## Screening crystals of space group Pmm2 for a chosen band gap

A band gap of 4.0 eV, within 0.2 eV, is sought among 9 crystals of space group Pmm2, calculating the candidates one by one with HSEsol in VASP. The calculations start from structures relaxed earlier with PBEsol. Already known for each candidate is the mean atomic mass, listed as follows.

```
candidate,mean atomic mass (u)
AgAsPI,85
CuAsPI,74
Ga2In2SbP3,73
AuAsPI,107
Mg2ZrSiO6,26
AlInSbP,74
ScInN2,47
Sr2TiSnO6,44
BaSrHfTiO6,55
```

The choice is guided by earlier results for crystals of space group Pmm2, in which the band gap is mostly smaller where the mean atomic mass is higher.

The search starts with ScInN2, which gives 2.4 eV.

The result is too low, which points to a lower mean atomic mass. The next candidate is therefore Mg2ZrSiO6, with a mean atomic mass of 26 u, and it gives 3.9 eV.

The crystal sought is thus found, its value meeting the target of 4.0 eV within the tolerance.